Selecting among crystals of space group R3m that contain antimony by transverse speed of sound

Calculations with PET-OMAD-S in UPET are run on one candidate at a time to find which of 11 crystals of space group R3m that contain antimony has a transverse speed of sound of 1.9 km/s, within 0.1 km/s. For every candidate, the mean atomic mass is known in advance and is listed in the following table.

| candidate | mean atomic mass (u) |
|---|---|
| InBSbP | 70 |
| Ga3InSb3As | 96 |
| In7SbAs5P | 95 |
| Al3GaSb2As2 | 68 |
| Al3InSb4 | 85 |
| AlIn6Sb7 | 112 |
| AlGa3Sb4 | 90 |
| AlBSbP | 48 |
| Ga7SbAs5P | 73 |
| GaBSbP | 58 |
| GaIn4Sb5 | 114 |

For crystals of space group R3m that contain antimony, earlier results show that the mean atomic mass and the transverse speed of sound mostly move in opposite directions, with a higher mean atomic mass usually meaning a lower transverse speed of sound. This pattern guided which candidates were tried.

The first candidate is AlBSbP, which gives 3.6 km/s. The result is too high. A crystal with a higher mean atomic mass is chosen next, namely GaIn4Sb5, with 114 u, and the calculation gives 1.9 km/s. This crystal is the one that was looked for, and the search stopped here.